### Reaching a target volume per atom for NbW3Se8 (Pm) by adjusting the share of Se replaced by S

We want the volume per atom of NbW3Se8 (Pm) to equal 18.57 Å³, within 0.10 Å³. The setting we vary is the share of Se replaced by S. Each run is a rev-vdW-DF2 calculation in CP2K 2026.2. Keep in mind that only a few settings are available. They are 0, 12.5, 62.5, 75 and 100 %.

The first run is at 62.5 %. It gives 19.69 Å³. This value is too high. One run does not tell us which way to go. So we make a second run at 75 %, which gives 19.37 Å³. We moved in the right direction, but not far enough. The next run is further on, at 100 %. It gives 18.60 Å³. This is within the tolerance. So the search stops here.